Aim: find among 17 crystals of space group P4/nmm one whose density is 5.08 g/cm³, within 0.20 g/cm³. Candidates are run one by one with LDA in the unnamed plane-wave code. Below, for each candidate, is its mean atomic mass, which is known beforehand.

```
candidate  mean atomic mass (u)
LaRuPO                       72
CdS                          72
SrCu2Sb2                     92
Ta2Se                       147
SnO                          67
LiFeP                        31
CuI                          95
Cu2As                        67
BiClO                        87
PbO                         112
LaAuSb2                     145
BaHCl                        58
TiCd                         80
YAgSb2                      110
LaRuAsO                      83
BaMgAsF                      64
LaRuSi                       89
```

For crystals of space group P4/nmm, earlier data show a higher density mostly accompanying a higher mean atomic mass. That trend informs which candidate comes next.

Starting with PbO: 9.73 g/cm³.

As the result is above the target, the next candidate should have a lower mean atomic mass. BaHCl, at 58 u, comes out at 4.51 g/cm³.

Linear estimate from the last two results: a mean atomic mass of about 64 u. The closest remaining candidate is BaMgAsF, at 64 u, which gives 4.90 g/cm³.

That is the one. Three runs in all.